This section determines, by PBEsol calculations in SIESTA, the biaxial strain in the (001) plane that brings the Fermi velocity of TaVRu2 (P4/mmm) to 4.129 ×10⁵ m/s within 0.030 ×10⁵ m/s. The set of permitted settings is restricted to -2.25, -1.5, -0.75 and 0 %.

At 0 % the calculation yields 3.561 ×10⁵ m/s. With −1.5 %, the next run gives 3.936 ×10⁵ m/s. This setting was chosen because the first run, made at the outermost available setting, gave a value below the target, which leaves settings on one side only. From the last two runs a linear estimate gives about −2.27 %, so the next run is at −2.25 %, the nearest setting to it. It returns 4.128 ×10⁵ m/s. With this result the target of 4.129 ×10⁵ m/s is reached within the tolerance, and the search stops.